For Sr2SnO4 (I4/mmm), the biaxial strain in the (100) plane is varied until the band gap reaches 3.05 eV, within 0.03 eV. Each value comes from PBEsol in VASP. Only the settings -2, -1, 0, +1 and +2 % are available for runs.

The first run, at 0 %, gives 2.80 eV.

That is too low, and one run does not show which way to go, so a second run is made at +2 %. It gives 2.55 eV.

From a linear estimate the target lies at about -2.0 %. Running at the nearest setting, -2 %, yields 3.06 eV.

This is within the tolerance, so the search ends.